At which share of Se replaced by S does the transverse speed of sound of BeSe (zinc blende) come to 3.7 km/s, within 0.1 km/s? This was answered with PET-OMAD-S calculations in UPET. Runs were possible only at 0, 25, 50, 75 and 100 %.

At 0 %, the first run gave 3.4 km/s. Since the opening run sat at the edge of the available settings and came out too low, only one direction was left to search. 50 % followed and returned 4.0 km/s.

A straight line through the two latest runs gave about 25 % for the target, so the next run was at 25 %, the closest available. It gave 3.7 km/s. This was close enough to 3.7 km/s to end the search. In total it took three runs.